This search finds the strain along [001] under uniaxial stress that brings the minimum direct gap of SnO2 (I4_1/amd) to 4.56 eV, with a tolerance of 0.01 eV. All runs were done with PBE0@PBE in GPAW. Structural relaxation was done separately, with LDA, ahead of the calculations reported here. Only the settings 0, +1, +2 and +3 % can be used here, so any value in between has to be judged from these runs.

We start at +3 %. This gives 4.49 eV.

Starting from an extreme setting, the first result was too low. Settings on that side are exhausted by definition, so we move inward to +2 %. The result there is 4.56 eV.

That result is close enough to the target, and the search ends.